## Finding the biaxial strain in the (10-10) plane that gives Co3Ni4Cu (P3m1) the right density

The question is which biaxial strain in the (10-10) plane gives Co3Ni4Cu (P3m1) a density of 9.040 g/cm³, within a tolerance of 0.020 g/cm³. Each step is a calculation with MACE-MPA-0, carried out in MACE. Because runs can only be performed at -3, -2, -1 and 0 %, the question comes down to choosing among these settings.

At 0 %, the opening run comes out at 8.919 g/cm³.
So far the result is too low. Physics offers a guide here: stretching a crystal usually lowers its density. Following that hint, the next run uses -1 % and yields 9.027 g/cm³.
The run at -1 % gives 9.027 g/cm³, close enough to 9.040 g/cm³. The search is complete.